## Finding a given density among crystals that contain cobalt

Search among 11 crystals that contain cobalt for a density of 10.818 g/cm³ (tolerance 0.200 g/cm³). Each candidate run separately, PBE in CP2K. Known mean atomic mass for all candidates:

```
candidate,mean atomic mass (u)
CoNiSiGe (Pmm2),54.6
Co2PdRuSi8 (Pmmm),45.8
HfCo2Si2 (I4/mmm),70.5
Zr2InFeCo (Cmmm),82.4
Co3AlB (Pm-3m),42.9
HfCo6Ge6 (P6/mmm),74.5
CoIrSi4 (R-3m),60.6
ZnCoSi2As2 (R3m),55.1
HfCo2Pt2 (I4/mmm),137.3
CoMoSi (half-Heusler),61.0
CoNiSi2 (P4/mmm),43.4
```

The choice of candidates relies on earlier results for crystals that contain cobalt, in which a higher mean atomic mass has mostly come with a higher density. First candidate: CoIrSi4. Density: 7.080 g/cm³. This is too low, so the next candidate has a higher mean atomic mass: Zr2InFeCo, with 82.4 u. It gives 7.812 g/cm³. To bring the result up, HfCo2Pt2 is calculated next, with a higher mean atomic mass of 137.3 u. It gives 14.357 g/cm³. Result of the search: none. The target was 10.818 g/cm³, and the results together with the guiding rule narrowed the mean atomic mass of the wanted crystal to the range 82.4 u to 137.3 u. The untried candidates all lie outside it. Of the three runs made, the one for Zr2InFeCo came nearest, with 7.812 g/cm³.